We want to find the share of Sn replaced by Si at which Sn (diamond) has a Young's modulus of 104.3 GPa, within 4.0 GPa. To find it, we use calculations with PBEsol, carried out in VASP. Calculations are available only at the following settings: 0, 12.5, 62.5, 75 and 100 %.

Our starting point is 100 %, which gives 151.5 GPa. Since the first run already sat at one end of the range of settings and its value was too high, the remaining candidates all lie on one side of it. Of these, 75 % comes next, and it gives 114.7 GPa.

A linear estimate from the last two runs puts the target at about 68 %. The nearest setting we can use is 62.5 %, and it gives 104.5 GPa. The search therefore ends after three runs, since the result is within the tolerance.